One at a time, 13 crystals of four elements are calculated with TPSS in VASP until one has a minimum direct gap of 0.51 eV, within 0.10 eV. Before these calculations, each structure was relaxed using rev-vdW-DF2. Each candidate's mean atomic mass is known beforehand. The values are as follows.

```
candidate	structure	mean atomic mass (u)
ZnSnSeS	P-6m2	73.78
MgSi2GeO6	R3	24.91
SnBiSbTe4	R3m	137.12
GeBiSb3Te7	P3m1	128.34
CaInH2N	P-6m2	34.18
AlB4PN4	Cm	15.72
YGeSb3Te7	P3m1	118.33
WMoSe2S2	P3m1	83.64
MgHf2GeO6	R3	54.99
InCuBrCl	Amm2	73.43
SnPbSeS	Pm	109.24
Ge2BiSb3S8	R3m	69.71
MgTi2GeO6	R3	28.87
```

For crystals of four elements, earlier results link a higher mean atomic mass with a smaller minimum direct gap in most cases. That trend steers the choice of candidate. Starting with SnBiSbTe4, the result is 0.29 eV. That is too low, so next comes a crystal with a lower mean atomic mass: GeBiSb3Te7, at 128.34 u. It gives 0.23 eV. This breaks the rule of thumb, as GeBiSb3Te7 lies further from the target. Mean atomic mass is not everything, so the search carries on. Since the value is too low, YGeSb3Te7 is chosen for its lower mean atomic mass of 118.33 u. Its result is 0.47 eV. This crystal is the one sought. The search is complete after three runs.